The aim is to find, among 12 crystals of three elements, one with a Debye temperature of 231 K, to within 20 K. Candidates are calculated one after another with PBEsol, using the unnamed plane-wave code. For each candidate, the mean nearest-neighbour distance is already available from earlier work. The table lists them.

| candidate | mean nearest-neighbour distance (Å) |
|---|---|
| Ga2InN3 (I-4m2) | 1.9907 |
| In5SbAs4 (Imm2) | 2.6511 |
| LaMg2Ge2 (P-3m1) | 2.7998 |
| CuGe2As3 (Cc) | 2.3633 |
| Sc5GaN6 (C2/m) | 2.2002 |
| Si4GeC5 (I-4) | 1.8937 |
| Sc2AlC2 (I4/mmm) | 2.0728 |
| LiAgCl2 (Pmmn) | 2.5679 |
| Ba3Sc2O6 (I4/mmm) | 2.1951 |
| Ga2SbP (I-42d) | 2.4376 |
| ThVB4 (Cmmm) | 2.0179 |
| Nb2CoSi2 (Immm) | 2.3953 |

For crystals of three elements, earlier results suggest that mean nearest-neighbour distance and Debye temperature move in opposite directions: a larger mean nearest-neighbour distance usually means a lower Debye temperature. This is how the candidates are chosen.

The first candidate is CuGe2As3, with a Debye temperature of 301 K. Too high, so a larger mean nearest-neighbour distance is wanted next. Ga2SbP, with 2.4376 Å, gives 325 K. Against expectation, the result for Ga2SbP is further off. So more than the mean nearest-neighbour distance matters, and we keep searching. Since the value lies above the target, we take LiAgCl2, whose mean nearest-neighbour distance is larger at 2.5679 Å. Its result is 221 K. That matches the target 231 K within the tolerance, and the search ends after three runs.